## Finding the biaxial strain in the (001) plane that gave Mn3WAs2P2 (Pm) a set density of states near the Fermi level

Calculations with LDA in VASP were used to find the biaxial strain in the (001) plane that brought the density of states near the Fermi level of Mn3WAs2P2 (Pm) to 0.619 states/eV per atom, within 0.004 states/eV per atom. The crystal structures had been relaxed with PBEsol before these calculations. Runs were possible only at 0, +1.2, +2.4 and +3.6 %.

A first calculation at 0 % gave 0.705 states/eV per atom. The first run had used a setting at one end of the range, and its result was too high. Only settings on one side were left, so +1.2 % came next. It gave 0.658 states/eV per atom. From a straight line through the last two points, the target lay at about +2.2 %. At +2.4 %, the nearest available setting, the result was 0.630 states/eV per atom. Still short of the target after a step in the right direction, so the setting was moved on to +3.6 %. Result: 0.619 states/eV per atom. That met the target within the tolerance. The search was closed after four runs.

Runs, in the order made:

```
strain (%)  DOS within 0.2 eV of the Fermi level (states/eV per atom)
0                                                               0.705
1.2                                                             0.658
2.4                                                             0.630
3.6                                                             0.619
```